A crystal with the wanted maximum zone-centre phonon frequency without LO shift among crystals that contain phosphorus

Here is the search for a maximum zone-centre phonon frequency without LO shift of 334.7 cm⁻¹, within 20.0 cm⁻¹, among 13 crystals that contain phosphorus. Each candidate was calculated in turn with PBE in VASP 6.6.1.

From calculations done before, the volume per atom of each candidate is as follows:

```
candidate         volume per atom (Å³)
Al5As4P (Imm2)                  22.972
LiPSe2 (P4/mmm)                 18.271
InBSbP (Pmm2)                   22.014
NaSrP (P-62m)                   25.682
InPS4 (I-4)                     26.065
Al2InAs2P (Imm2)                24.374
Mg2BeAsP (P3m1)                 18.000
AlBP2 (P-4m2)                   16.015
InBPN (P3m1)                    14.121
Na2PbPN (P4/mmm)                19.818
Ga3Sb2P (I-4m2)                 26.738
Ga4SbAs2P (Pm)                  24.449
Al3GaPN3 (P3m1)                 12.828
```

To choose, I relied on what earlier results show for crystals that contain phosphorus: where the volume per atom is larger, the maximum zone-centre phonon frequency without LO shift is mostly lower.

Starting with Al5As4P, I got a maximum zone-centre phonon frequency without LO shift of 410.7 cm⁻¹. Since the result was too high, I moved to a crystal with a larger volume per atom, Ga4SbAs2P (24.449 Å³), and got 319.5 cm⁻¹. That puts it within the tolerance, so I stopped the search with this crystal.